**Screening of crystals of space group Cm by effective electron mass**

Among 10 crystals of space group Cm, the one with an effective electron mass of 0.08 mₑ, within 0.02 mₑ, was sought. The effective electron mass was calculated for one candidate at a time with r2SCAN in VASP.

Earlier calculations have provided the minimum direct gap for each candidate. These values are given below.

| candidate | minimum direct gap (eV) |
|---|---|
| HfCu2HgSeS3 | 0.84 |
| ZnCd6Te6Se | 1.11 |
| AlIn5As6 | 0.40 |
| In2AsP | 0.51 |
| Sc3AlB2N6 | 2.60 |
| AlGa3Sb4 | 0.44 |
| Y3Sc2In3N8 | 1.64 |
| AlIn3B2N6 | 1.02 |
| Al3Ga3Sb4As2 | 0.75 |
| Cd2TeSe | 0.93 |

For crystals of space group Cm, earlier results indicate that the effective electron mass is mostly larger where the minimum direct gap is larger. This was taken into account when the candidates were chosen.

1. The search was begun with Y3Sc2In3N8, for which 0.42 mₑ was obtained.
2. Too high a result led to the choice of a crystal with a smaller minimum direct gap, namely ZnCd6Te6Se (1.11 eV), which yielded 0.09 mₑ.

The search was accordingly concluded, this crystal being the one that was looked for.